### A search over biaxial strain in the (001) plane for a chosen mean nearest-neighbour distance of Ti3VO8 (Cm)

To find the biaxial strain in the (001) plane at which Ti3VO8 (Cm) had a mean nearest-neighbour distance of 1.8512 Å, within 0.0010 Å, a series of PBEsol calculations was run in the unnamed code. The calculations were restricted to the settings -1, 0, +1 and +2 %, and no other values were accessible.

Starting at 0 %, the first result was 1.8361 Å. Because stretching a crystal usually moves its atoms apart, and the value obtained so far was too low, the appropriate next setting was +1 %. It gave 1.8438 Å.

A straight line through the last two runs reached the target at about +2.0 %. The nearest available setting was +2 %, which gave 1.8513 Å. The result lay within the tolerance of the target, so the search for 1.8512 Å was complete after three runs.